The aim is to find the share of S replaced by Se at which HgS (zinc blende) has a mean nearest-neighbour distance of 2.6352 Å to within 0.0060 Å, using PBE in Quantum ESPRESSO. Calculations can only be run at the following settings: 0, 25, 50, 75 and 100 %.

At 75 % the result is 2.6516 Å. The value is above the target. With only one point the direction is unclear, so a second run at 100 % was made, giving 2.7125 Å. The result moved away from the target, so the next run is at 25 %, in the opposite direction, giving 2.6164 Å. A straight line through the last two runs reaches the target at about 40 %. The nearest available setting is 50 %, which gives 2.6346 Å. That meets the tolerance, and the search finishes after four runs.